The aim was a minimum direct gap of 4.130 eV for KCl (CsCl type), within 0.006 eV, by varying the thickness of a film with (110) faces. Calculations used PBE in Quantum ESPRESSO. Only 8.1, 10.8, 13.6 and 16.3 Å are available as settings for the runs.

A first calculation at 10.8 Å yields 4.211 eV. Too high. The next run, at 8.1 Å, shows which way to go: it gives 4.132 eV. The search stops here, since the result matches 4.130 eV within the tolerance.